**Finding the biaxial strain in the (001) plane that gives Si2GeSn (P-4m2) a chosen in-plane stress**

In this part I wanted to find out at which biaxial strain in the (001) plane the in-plane stress of Si2GeSn (P-4m2) reaches -1.29 GPa, within 0.10 GPa. To answer this I ran calculations with GFN1-xTB in tblite. Runs were possible only at -1.5, -0.75, +0.75 and +1.5 %, so I had to choose from these values.

I began with a run at +0.75 %, which gave 0.67 GPa.

The value so far was too high. Since more stretching needs more tensile stress, I moved to -1.5 %, which gave -1.23 GPa.

That is close enough to the target of -1.29 GPa, and the search ended after two runs.